The question is which of 11 crystals that contain lithium has a transverse speed of sound of 3.36 km/s. A tolerance of 0.10 km/s is allowed. Each candidate is calculated one at a time with PET-MAD-S 1.6 in UPET 0.3.1. The volumes per atom below are taken from earlier calculations, one per candidate.

```
candidate          volume per atom (Å³)
NaLiV2O4 (P-3m1)                  8.773
LiInPtSn (F-43m)                 18.013
Li2AlInS4 (I-4)                  21.321
LiF (rock salt)                   8.032
Na2LiAs3S6 (P2/m)                18.191
LiBC5 (Amm2)                      8.812
Li6MoO6 (R-3)                     9.681
Ba2Li2AsP (Pmm2)                 26.292
LiCl (rock salt)                 16.779
BaLiSb (P-6m2)                   32.200
LiLaGa3 (I-4m2)                  19.798
```

Among crystals that contain lithium, a larger volume per atom mostly goes with a lower transverse speed of sound. Earlier results show this. We use it to pick the next candidate.

First candidate: LiBC5, with a transverse speed of sound of 6.71 km/s.

This is too high. So a crystal with a larger volume per atom comes next. That is Ba2Li2AsP, with a volume per atom of 26.292 Å³. It gives 2.39 km/s.

A linear estimate asks for a volume per atom of about 22.367 Å³. Of the remaining crystals, Li2AlInS4 is nearest, with 21.321 Å³. This gives 2.77 km/s.

This is too low. So a crystal with a smaller volume per atom comes next. That is Na2LiAs3S6, with a volume per atom of 18.191 Å³. It gives 3.21 km/s.

Draw a straight line through the last two points. It meets the target near a volume per atom of 17.124 Å³. LiCl is closest, at 16.779 Å³, and yields 3.31 km/s.

The result meets 3.36 km/s. So this crystal is the answer.